Goal: find, among 11 crystals of space group Imm2, one with a maximum zone-centre phonon frequency without LO shift of 541.3 cm⁻¹ (±20.0 cm⁻¹). Each candidate is calculated in turn with MACE-MPA-0 in MACE. Earlier calculations give the mean nearest-neighbour distance of each candidate:

| candidate | mean nearest-neighbour distance (Å) |
|---|---|
| InB2P3 | 2.0943 |
| Mg2Zn2CdSe5 | 2.5578 |
| HfTi2VO8 | 1.9262 |
| Mg2Zn2CdS5 | 2.4284 |
| Ga3In2As5 | 2.5318 |
| Mg2Zn2CdTe5 | 2.7607 |
| TaNbSb2 | 2.8054 |
| LuYSc2O6 | 2.1159 |
| GeSn8C | 2.6303 |
| Mg2Zn2CdO5 | 2.0207 |
| Cd5TeSeS3 | 2.6293 |

Earlier results for crystals of space group Imm2 show that a larger mean nearest-neighbour distance mostly goes with a lower maximum zone-centre phonon frequency without LO shift, which guides the choice here. First up: Mg2Zn2CdSe5, giving 300.3 cm⁻¹. As the value fell short of the target, LuYSc2O6, whose mean nearest-neighbour distance is smaller at 2.1159 Å, was calculated next and gave 660.7 cm⁻¹. Too high. A larger mean nearest-neighbour distance should help, so Mg2Zn2CdS5 (2.4284 Å) comes next and yields 370.3 cm⁻¹. Short answer: no hit. If the results so far and the search rule hold, the wanted crystal should have its mean nearest-neighbour distance between 2.1159 Å and 2.4284 Å, and the untried candidates all lie outside that range. Closest result: LuYSc2O6 with 660.7 cm⁻¹.